Si4Ge (Cm): the share of Ge replaced by C at which a target volume per atom is reached

The volume per atom of Si4Ge (Cm) is to be brought to 17.19 Å³, within 0.30 Å³, by choice of the share of Ge replaced by C. Runs at several settings are calculated with PBE in GPAW 26.7.0. The runs are restricted to 0, 25, 50, 75 and 100 %.

The search is started at 100 %, where 15.77 Å³ results. Too low a value was returned by the first run, made at an extreme setting. This left settings on a single side, of which 75 % was taken next. It gave 17.04 Å³. Since the tolerance is satisfied, the search stops at this point, after two runs.